The task is to find, among 13 sheets that contain molybdenum, one with a minimum direct gap of 1.438 eV, within 0.060 eV. Candidates are calculated one after another with rev-vdW-DF2 in VASP.

The mean nearest-neighbour distance of each candidate is known from earlier calculations and is listed in the table below.

| candidate | form | mean nearest-neighbour distance (Å) |
|---|---|---|
| WMoTeS3 | 2 layers | 2.46 |
| MoTeS | single layer | 2.53 |
| WMoTe3Se | 3 layers | 2.64 |
| Mo4Se7S | single layer | 2.49 |
| MoTe2 | parallel, Te over Mo | 2.73 |
| W2MoSe2S4 | single layer | 2.44 |
| WMoO6 | single layer | 1.79 |
| WMoTe3S | single layer | 2.57 |
| Mo4Te2SeS5 | 2 layers | 2.47 |
| WMoSe4 | 2 layers | 2.54 |
| Mo2SeS3 | single layer | 2.43 |
| MoSe2 | 2 layers | 2.54 |
| MoO3 | 2 layers | 1.77 |

Earlier results for sheets that contain molybdenum show that those with a larger mean nearest-neighbour distance mostly have a smaller minimum direct gap, and we use this to guide the choice.

Starting with Mo4Se7S, we obtain 1.509 eV. Since the result is above the target, the next candidate should have a larger mean nearest-neighbour distance. We choose MoTeS (2.53 Å), which gives 1.457 eV. This crystal meets the target within the tolerance, and no further candidates need to be checked.